Question: at which biaxial strain in the (0001) plane does the density of Co3Sn2S2 (R-3m) reach 7.20 g/cm³, within 0.01 g/cm³? Calculations with MACE-MPA-0 in MACE 0.3.16 are used to find out. We can set up runs at -1, -0.5, 0, +0.5 and +1 % and at no other setting.

Starting at 0 %, the calculation gives 7.30 g/cm³. So far the value is too high. Known from physics: stretching a crystal usually lowers its density. Next run uses +1 % and gives 7.21 g/cm³. Target reached, and the search ends after two runs.